Screening crystals of space group R-3m for a target band gap

Among 10 crystals of space group R-3m, one is wanted with a band gap of 0.559 eV, give or take 0.020 eV. The band gap comes from PBE+D3(BJ) calculations in Quantum ESPRESSO 7.5, run for one candidate at a time.

The formation energy of each candidate comes from earlier calculations and is collected in the following table.

```
candidate	formation energy (eV/atom)
GeBi2I2	-0.32
PbBi6Te10	-0.25
AlSb	0.19
Bi2Se3	-0.40
LiAlSe2	-1.06
Au4C3	1.67
Ga2TeSe2	-0.36
PbBi6S10	-0.50
GaGeTe	-0.21
PbBi6Se10	-0.42
```

The choice here is guided by earlier results for crystals of space group R-3m, where a higher formation energy has mostly come with a smaller band gap. The first crystal calculated is Bi2Se3. Its band gap is 0.153 eV. To bring the value up, a crystal with a lower formation energy is needed. LiAlSe2, with a formation energy of −1.06 eV/atom, gives 1.458 eV. The last two results, joined by a straight line, suggest a formation energy of about −0.61 eV/atom. Next is therefore PbBi6S10, at −0.50 eV/atom, the nearest remaining candidate, giving 0.564 eV. That matches 0.559 eV within the tolerance, so this crystal is the one sought, found after three runs.